Which of 10 crystals that contain gallium has a band gap of 1.15 eV, within 0.10 eV? To find out, we calculate the band gap with HSE06 in the unnamed plane-wave code, one candidate at a time. The crystal structures were relaxed beforehand with PBE, a different method from the one used for these values.

To guide the search, the mean atomic mass of each candidate is listed below:

| candidate | mean atomic mass (u) |
|---|---|
| Ga6As (R-3m) | 70.47 |
| Zn2Ga2CdO6 (R3m) | 43.51 |
| YGaIn2O6 (R3) | 48.43 |
| AlGa4Sb3AsP (Cm) | 77.71 |
| GaIn4P5 (R3m) | 68.39 |
| Sc2AlGaN4 (Cm) | 30.33 |
| GaInB2N4 (P3m1) | 32.77 |
| Ga2PbTe4 (I-4m2) | 122.44 |
| GaBO3 (R-3c) | 25.71 |
| GaCd2CuS4 (I-42m) | 60.79 |

Previous results give us a rule of thumb for crystals that contain gallium. When their mean atomic mass is higher, their band gap is mostly smaller, and this guides the choice. The first candidate is AlGa4Sb3AsP, with a band gap of 0.96 eV. The result is below the target, so we turn to a crystal with a lower mean atomic mass, namely Ga6As (70.47 u), which gives 0.00 eV. Ga6As breaks the rule of thumb. Its result lies further from the target, which shows that the mean atomic mass alone does not decide the outcome. Since the value falls short, we look for a lower mean atomic mass and choose YGaIn2O6, with 48.43 u. Its result is 3.50 eV. On a straight line through the last two results, the target falls at a mean atomic mass of about 63.23 u. So we try GaCd2CuS4, the closest one left at 60.79 u, and get 1.76 eV. The last two results, joined by a straight line, reach the target at a mean atomic mass of about 65.12 u. Among the remaining crystals, GaIn4P5 is nearest with 68.39 u, giving 1.14 eV. With this result, the search is over: this is the crystal we wanted, found after five runs.